The aim was a volume per atom of 34.17 Å³ for InSb (wurtzite), within 0.04 Å³, by varying the biaxial strain in the (0001) plane. Calculations used PBEsol in VASP 6.6.1. Only -1.5, -1, -0.5 and 0 % are available as settings for the runs.

Starting at 0 %, we obtain 34.66 Å³. The current result is too high. Because stretching a crystal usually gives it more volume, the search moved to -0.5 %, which gave 34.41 Å³.

From a straight line through the last two results, the target lies at about -0.98 %. At -1 %, the closest setting, the value is 34.16 Å³. The result is close enough to 34.17 Å³, so no further runs were needed.

We list the runs in the table below. They appear in the order in which they were made.

| strain (%) | volume per atom (Å³) |
|---|---|
| 0 | 34.66 |
| -0.5 | 34.41 |
| -1 | 34.16 |